The aim is to find the pressure at which SrCaSn2O6 (Fm-3m) has a mean nearest-neighbour distance of 2.1854 Å (tolerance 0.0020 Å). Calculations were run with PBE+D3 in SIESTA 5.4.2. The available settings are limited to 0, 2.5, 5 and 7.5 GPa.

A first calculation at 0 GPa returns 2.2190 Å. It is known that pressure usually brings the atoms closer together. As the value at this point was too high, 5 GPa was chosen next and returned 2.1954 Å. The last two runs, joined by a straight line, point to about 7.1 GPa. Taking the nearest available setting, 7.5 GPa, gives 2.1846 Å. That lies close enough to 2.1854 Å, and the search stops after three runs.